Using VASP at the r2SCAN level, I search for the pressure that brings the lattice parameter c of V2MoS6 (P4_2/mnm) to 9.594 Å, with a tolerance of 0.020 Å. I could only run calculations at 0, 5, 10 and 15 GPa, so the answer is restricted to these settings.

The initial run at 0 GPa gives a value of 9.727 Å. At this point my result was too high. It is known that pressure usually shortens the lattice parameters, so the next setting I chose was 10 GPa, and it yielded 9.456 Å. Drawing a straight line through the two most recent results, I place the target at about 4.9 GPa. The calculation at 5 GPa, the closest setting available, yields 9.583 Å. This matches the target of 9.594 Å within the tolerance, so I stopped the search after three runs.